Finding a crystal with a given volume per atom among crystals of space group P6_3/m

We have 10 crystals of space group P6_3/m and want the one with a volume per atom of 39.60 Å³, allowing 1.00 Å³. The volume per atom is calculated with r2SCAN in VASP for one candidate at a time. The table below lists the mean atomic mass of each candidate, which is already known.

```
candidate	mean atomic mass (u)
Si3As4	55
Si3As3N	46
Si3N4	20
Sn3Sb4	120
YCl3	49
LaI3	130
Ta3Te4	150
Sn3N4	59
LaCl3	61
Ge3N4	39
```

To choose the next candidate, we use a trend seen in earlier results for crystals of space group P6_3/m: those with a higher mean atomic mass mostly have a larger volume per atom.

1. Our first run is for Si3As4, which gives 24.77 Å³.
2. Too low. Next is Sn3Sb4, whose mean atomic mass is higher, at 120 u. Its result is 39.97 Å³.

That is close enough: Sn3Sb4 gives 39.97 Å³. The search is finished after two runs.